I ask which of 11 crystals that contain cadmium has a lattice thermal conductivity at 300 K of 4.41 W/(m K), within 0.40 W/(m K), and calculate the lattice thermal conductivity at 300 K one candidate at a time with PBEsol in VASP. The table gives the Debye temperature of every candidate, as obtained in earlier calculations.

| candidate | structure | elastic Debye temperature (K) |
|---|---|---|
| CdS | P6_3mc | 219.6 |
| Cd2HgS3 | Imm2 | 196.7 |
| ZnCdHgTe3 | Imm2 | 166.5 |
| Al2CdSe4 | I-4 | 238.0 |
| Zn3CdSeS3 | R3m | 288.0 |
| Zn2Cd2TeS3 | P3m1 | 228.6 |
| In2CdSe4 | I-4 | 182.1 |
| Cd2SeS | P3m1 | 195.9 |
| GaIn3Cd2O8 | R-3m | 374.3 |
| CdGeAs2 | I-42d | 258.4 |
| Ga2CdSe4 | I-4 | 220.3 |

I guide the selection by a trend seen in earlier results for crystals that contain cadmium: a higher Debye temperature mostly comes with a higher lattice thermal conductivity at 300 K.

1. The first candidate is Cd2HgS3, for which I obtain 2.36 W/(m K).
2. The value lies below the target, so I select Zn2Cd2TeS3, with a higher Debye temperature of 228.6 K. I find 1.88 W/(m K).
3. The value for Zn2Cd2TeS3 runs against the expected trend, so I cannot rely on the Debye temperature alone. Since the value is too low, the next candidate should have a higher Debye temperature. I take CdGeAs2 (258.4 K), which yields 6.78 W/(m K).
4. Drawing a straight line through the two most recent results, I place the target at a Debye temperature of about 244.0 K. Among those left, Al2CdSe4 (238.0 K) lies nearest and gives 4.44 W/(m K).

This crystal is the one sought, as its value is close enough to 4.41 W/(m K) to meet the tolerance.